To determine at which biaxial strain in the (100) plane the volume per atom of SiGeN2O (P2_1) comes to 12.56 Å³ (within 0.06 Å³), we performed a series of PBE calculations with VASP 6.6.1. Runs can be carried out only at -3, -1.5, 0, +1.5 and +3 %, with no intermediate settings.

Starting at 0 %, we obtain 13.19 Å³. It is known that stretching a crystal usually gives it more volume. As the value reached so far is too high, the search moves to the side this points to, where -1.5 % gives 12.91 Å³. According to a linear estimate from the last two runs, the target is reached at about -3.4 %. At -3 %, the closest available setting, we find 12.60 Å³. Since this is within the tolerance, the search is complete after three runs.

The table below lists all of the runs described above, in the order in which they were carried out.

```
strain (%)  volume per atom (Å³)
0                          13.19
-1.5                       12.91
-3                         12.60
```